Target for In4Ni3Ag (Im-3m): a mean nearest-neighbour distance of 2.7222 Å, within 0.0020 Å. I change the shear strain between [001] and [110] and calculate each setting with PBEsol in Quantum ESPRESSO 7.5. My runs have to be done at one of 0, +0.75, +1.5 and +2.25 %.

Run 1 at +2.25 %: 2.7176 Å.

My starting point was already at the end of the range, and the result there was too low. That leaves only one direction to go, so the next run was +1.5 %, which gave 2.7273 Å. I have to stop without a match. The target of 2.7222 Å falls between the results for +1.5 % and +2.25 %, and no setting lies between those two. Neither result is close enough. +2.25 % comes nearest, at 2.7176 Å. Interpolating linearly, the target would be reached at about +1.89 %.